We seek the strain along [100] under uniaxial stress at which SrCa2F6 (I4/mmm) has a volume per atom of 14.081 Å³ (tolerance 0.020 Å³). The volume per atom is calculated with PBEsol, using Quantum ESPRESSO. Calculations can only be run at the following settings: -1.5, 0, +1.5 and +3 %.

Starting at 0 %, the calculation gives 14.130 Å³. At present the value is too high. It is known that stretching a crystal usually gives it more volume, so the search moves to −1.5 %. This gives 14.053 Å³. The search ends without a match. Settings −1.5 % and 0 % sit next to each other and bracket 14.081 Å³, but both miss the tolerance. Of the two, −1.5 % comes closest with 14.053 Å³. Interpolating linearly gives an estimate of about −1.0 % for the target.